# Searching among crystals that contain palladium for a prescribed maximum zone-centre phonon frequency without LO shift

Among 11 crystals that contain palladium, a crystal with a maximum zone-centre phonon frequency without LO shift of 647.77 cm⁻¹ within 9.00 cm⁻¹ is sought. The candidates are calculated one after another with HSE06 in the unnamed code. As a starting point, the mean nearest-neighbour distance of each candidate, as determined in earlier calculations, is shown below.

| candidate | structure | mean nearest-neighbour distance (Å) |
|---|---|---|
| Hf4PdPt3Ge4 | P-43m | 2.65 |
| AuPd2Sn | P4/mmm | 2.81 |
| Zr3Al3Cu2Pd | P-62m | 2.61 |
| PdPt3 | I4/mmm | 2.75 |
| NiCuPdSb | Pmmm | 2.65 |
| In2Pd | antifluorite | 2.77 |
| Pd3PtSi8 | Pm-3m | 2.49 |
| In4AuPd | P4/mmm | 2.79 |
| NiPdO2 | R-3m | 1.94 |
| Cu3Pd | I4/mmm | 2.61 |
| AuPdSn4 | P4/mmm | 2.84 |

The choice of candidates was guided by earlier results for crystals that contain palladium, according to which those with a larger mean nearest-neighbour distance mostly show a lower maximum zone-centre phonon frequency without LO shift.

Calculation of Zr3Al3Cu2Pd as the first candidate yields 339.01 cm⁻¹.

This result is too low, so a crystal with a smaller mean nearest-neighbour distance is taken next: NiPdO2, with a mean nearest-neighbour distance of 1.94 Å. It gives 643.71 cm⁻¹.

The target of 647.77 cm⁻¹ is reached within the tolerance, and the search was completed after two runs with this crystal.